Here we search for the share of Sn replaced by Ge that gives ZnCdSn2O6 (R3) a volume per atom of 12.297 Å³, to within 0.080 Å³. The calculations are done with MACE-MPA-0, using MACE. We cannot choose any setting we like here. The only ones we can run are 0, 25, 50, 75 and 100 %.

As a starting point we choose 0 %, and the calculation gives 12.656 Å³.

With 25 %, the next run gives 12.289 Å³. We chose this setting because the first run, made at one end of the range, gave a value that was too high, which leaves only the settings on one side.

We have reached 12.297 Å³ within the tolerance, and the search ends here.